A target mean nearest-neighbour distance among crystals of space group I4mm

Here the search runs over 11 crystals of space group I4mm, seeking a mean nearest-neighbour distance of 2.5855 Å within 0.0300 Å. We compute one candidate at a time, with PET-OMat-S in UPET.

We already have the mean atomic mass for all candidates. These values are listed here.

```json
[
  {"candidate": "WMo3Si4Ge4", "mean atomic mass (u)": 73},
  {"candidate": "HfPdBi", "mean atomic mass (u)": 165},
  {"candidate": "Ti2Ta2VN5", "mean atomic mass (u)": 58},
  {"candidate": "Mn4FeCo4Ni4Cu3", "mean atomic mass (u)": 59},
  {"candidate": "ZrHfGa6", "mean atomic mass (u)": 86},
  {"candidate": "CaGaNi2Si", "mean atomic mass (u)": 51},
  {"candidate": "NaLaVO4", "mean atomic mass (u)": 40},
  {"candidate": "TaNbSe5", "mean atomic mass (u)": 96},
  {"candidate": "NbWMo", "mean atomic mass (u)": 124},
  {"candidate": "AlNiPt", "mean atomic mass (u)": 94},
  {"candidate": "Al8CoPtRh4Ru2", "mean atomic mass (u)": 68}
]
```

For crystals of space group I4mm, previous results suggest that the mean nearest-neighbour distance is mostly larger where the mean atomic mass is higher. The choice is guided by this.

We calculate WMo3Si4Ge4 first and obtain 2.6414 Å.

Too high. The next candidate, Mn4FeCo4Ni4Cu3, has a lower mean atomic mass (59 u) and gives 2.4474 Å.

Fitting a straight line to the last two results gives a mean atomic mass of about 69 u for the target. The best match left is Al8CoPtRh4Ru2, with 68 u, and it gives 2.5671 Å.

The result for Al8CoPtRh4Ru2, 2.5671 Å, lies within the tolerance, so we stop here.